## Matching a target electron affinity within films with (010) faces that contain oxygen

10 films with (010) faces that contain oxygen are candidates. Target electron affinity: 6.0 eV, within 0.1 eV. Each is calculated in turn with PBE in GPAW 26.7.0.

The table gives the band gap of each candidate, taken from earlier calculations.

| candidate | crystal structure | film | band gap (eV) |
|---|---|---|---|
| LiPbIO(010) | C2/m | 8.1 Å | 2.71 |
| MgV2O6(010) | C2/m | 5.2 Å | 2.51 |
| In2O3(010) | Pbcn | 5.6 Å | 0.58 |
| HfSnO4(010) | Pnc2 | 9.8 Å | 2.31 |
| AlInO3(010) | Cc | 12.3 Å | 2.09 |
| MgZn3O4(010) | Cm | 8.2 Å | 1.69 |
| Ba2LaTaO6(010) | C2/m | 6.1 Å | 2.12 |
| SnSiO4(010) | Cmmm | 16.3 Å | 1.23 |
| YTaO4(010) | C2/c | 16.6 Å | 3.55 |
| HfSn3O8(010) | Cmmm | 10.3 Å | 1.14 |

For films with (010) faces that contain oxygen, earlier results link a larger band gap mostly to a smaller electron affinity, which guides the next choice.

LiPbIO(010) first: 2.4 eV. The value lies below the target, and a candidate with a smaller band gap is taken: HfSn3O8(010) (1.14 eV), which gives 6.0 eV. This crystal lies within tolerance of the target, and the search is complete.